So here's the problem: of 8 sheets that contain sulfur, which one has an effective hole mass of 0.177 mₑ, to within 0.020 mₑ? We'll compute the effective hole mass one candidate at a time, with PBEsol in FLEUR MaX-R8.1. One thing to keep in mind: the structures were relaxed beforehand with a different method, PBE.

We can start from what earlier calculations tell us, namely the band gap of each candidate:

| candidate | band gap (eV) |
|---|---|
| ZrHfTiS6 | 0.703 |
| In2SeS | 1.453 |
| HfS2 | 1.204 |
| ZrTiPtS6 | 0.883 |
| ZrSeS | 0.676 |
| ZrTiPt2S8 | 0.592 |
| HfTiS4 | 0.427 |
| ZrHf2TiS8 | 0.642 |

For sheets that contain sulfur, the band gap and the effective hole mass have mostly risen together in earlier results: a larger band gap, a larger effective hole mass. That tells us where to look next.

So we try ZrSeS first, and the effective hole mass is 0.202 mₑ. Too high. We go to a smaller band gap and take ZrTiPt2S8, whose band gap is 0.592 eV. That gives 0.606 mₑ. Against what the rule of thumb suggests, ZrTiPt2S8 takes us further from the target, which shows the band gap isn't the whole story. Since that's too high, we look for a smaller band gap. For HfTiS4 the band gap is 0.427 eV, and the result is 0.187 mₑ. This result falls within the tolerance, which makes this crystal the one being looked for.